# Which of the crystals that contain zirconium has the wanted formation energy

Problem: find a crystal among 15 crystals that contain zirconium with a formation energy of -1.031 eV/atom, within 0.100 eV/atom. Method: calculate the formation energy with PBEsol in Quantum ESPRESSO 7.5, candidate by candidate. We begin from earlier calculations, which give the following mean nearest-neighbour distance for the candidates.

```
candidate	mean nearest-neighbour distance (Å)
ZrW2 (cubic Laves)	2.83
Zr2SiGeO8 (Pm)	1.90
ZrCu2WO6 (R-3)	1.96
Ba2Zr2Pd3O8 (I4/mmm)	2.18
Zr2Hf2NbN5 (R-3m)	2.23
Zr3Ti2N5 (I4/mmm)	2.17
Zr3Nb2WN6 (Cmmm)	2.21
Zr2Rh (I4/mcm)	2.78
ZrHfSi2O8 (I-4m2)	1.71
Sr4ZrO6 (R-3c)	2.27
BaZrGe2O7 (Imma)	1.98
ZrNb3N4 (R-3m)	2.20
CaZrTe3 (Pnma)	2.91
Zr4Nb2C3N3 (P3m1)	2.26
Sc2ZrAs2S2 (Pmmm)	2.59
```

The choice is guided by earlier results for crystals that contain zirconium, in which a larger mean nearest-neighbour distance mostly comes with a higher formation energy. The first candidate is Zr2Hf2NbN5, with a formation energy of -1.822 eV/atom. The value falls short of the target, which points to a crystal with a larger mean nearest-neighbour distance. Sc2ZrAs2S2 has 2.59 Å, and its calculation gives -1.382 eV/atom. The linear estimate from the last two results is a mean nearest-neighbour distance of about 2.88 Å. Of the crystals left, CaZrTe3, at 2.91 Å, is nearest, and it gives -1.094 eV/atom. No further crystals need to be checked, since this one is within the tolerance of the target.